This search looks for the biaxial strain in the (10-10) plane that brings the band gap of Li2TaNbO6 (R-3) to 2.845 eV within 0.007 eV. All runs use PBE in VASP. The available settings were limited to -2, -1, 0, +1 and +2 %.

A first run is made at 0 % and gives 2.793 eV. This is too low, and one run does not show which way to go, so a second run is made at +2 %. It gives 2.661 eV. Linear estimation from the last two runs gives about −0.8 %. At −1 %, the closest setting available, the result is 2.831 eV. Moving in the right direction but falling short, the search continues at −2 %, which gives 2.848 eV. With this value inside the tolerance, the search stops after four runs. Interpolation between the runs puts the setting for exactly 2.845 eV at about −1.82 %.